Biaxial strain in the (001) plane needed to reach a target density in NiGe2 (Cmce)

The task is to find the biaxial strain in the (001) plane at which NiGe2 (Cmce) has a density of 7.33 g/cm³, to within 0.01 g/cm³. The calculations use SevenNet-0 in SevenNet. Keep in mind that runs exist only for -2, -1, 0, +1 and +2 %, so the answer must be one of these settings.

The first run, at -2 %, gives 7.50 g/cm³. The value so far is too high. Since stretching a crystal usually lowers its density, the next setting to try is 0 %, which gives 7.38 g/cm³. A straight line through the last two runs reaches the target at about +0.8 %. The nearest available setting is +1 %, which gives 7.33 g/cm³. This is close enough to 7.33 g/cm³ to stop, after three runs in total.